This workflow searches for the strain along [001] under uniaxial stress that brings the density of WO3 (P4/ncc) to 7.083 g/cm³ (tolerance 0.005 g/cm³). Each run is an r2SCAN calculation in VASP. Calculations can be carried out only at -0.75, 0, +0.75 and +1.5 %, so any answer is restricted to these settings.

Starting at +1.5 % gives a value of 7.012 g/cm³. At this point the result is too low. It is known that stretching a crystal usually lowers its density, so the search moves to +0.75 %, obtaining 7.046 g/cm³. A straight line through the last two runs reaches the target at about −0.07 %. The nearest available setting is 0 %, which gives 7.081 g/cm³. That is within the tolerance of the target value, and no further runs are needed.

All runs from this workflow are summarised in the following table, in order of execution.

```
strain (%)	density (g/cm³)
1.5	7.012
0.75	7.046
0	7.081
```